# A minimum optical phonon frequency to order: picking from crystals of three elements

The search covers 9 crystals of three elements, looking for one with a minimum optical phonon frequency of 40 cm⁻¹, within 7 cm⁻¹. Each candidate is calculated separately with optB88-vdW in VASP.

The following table lists the volume per atom of the candidates, known from earlier calculations.

```
candidate,structure,volume per atom (Å³)
GeCO4,I-4,11.13
TaNiSi,half-Heusler,15.19
HfAlCu,half-Heusler,17.87
ZrPtSi,half-Heusler,19.28
K2PtC2,P-3m1,23.61
KAuBr2,P-3m1,29.31
AlRu2Mo,Heusler,14.30
Y3InC,Pm-3m,23.57
LiSnBi,half-Heusler,32.28
```

Among crystals of three elements, a larger volume per atom has mostly gone with a lower minimum optical phonon frequency in earlier results, and the search uses this to pick candidates. Calculated first, GeCO4 yields a minimum optical phonon frequency of 201 cm⁻¹. Since the result is too high, the search turns to KAuBr2, whose volume per atom is larger at 29.31 Å³. Its result is 30 cm⁻¹. Since the result is too low, the search turns to K2PtC2, whose volume per atom is smaller at 23.61 Å³. Its result is 58 cm⁻¹. KAuBr2 gave the closest result, 30 cm⁻¹, but it does not settle the question. The runs so far and the rule guiding the search suggest that the crystal in question would have a volume per atom from 23.61 Å³ to 29.31 Å³. No untried candidate falls within those bounds, so the search ends here without a hit.